My goal was to find, among 10 crystals of space group P-6m2 that contain aluminium, one whose elastic constant C12 comes to 32.0 GPa within 3.0 GPa. I ran PBE calculations in the unnamed plane-wave code for one candidate at a time.

I already had the mean nearest-neighbour distance of every candidate from previous calculations, listed below.

```
candidate,mean nearest-neighbour distance (Å)
Al4AsPS3,2.4307
Lu2ScAlO6,2.0169
Al4P2S3,2.4061
Al4As2S3,2.4530
ScAlIn2O6,2.0214
Al2InCuO4,1.9601
Y2ScAlO6,2.0260
ScAlBi2O6,2.0636
AlGaIn2O6,1.9838
LiY6Al,3.3262
```

Among crystals of space group P-6m2 that contain aluminium, a larger mean nearest-neighbour distance has mostly gone with a lower elastic constant C12 in earlier results. I let that steer which candidate to try. The first crystal I calculated was AlGaIn2O6, which gave 137.0 GPa. That was too high. I tried LiY6Al next, with a mean nearest-neighbour distance of 3.3262 Å, which is larger, and found 32.3 GPa. So this one fits, and I did not need to look further.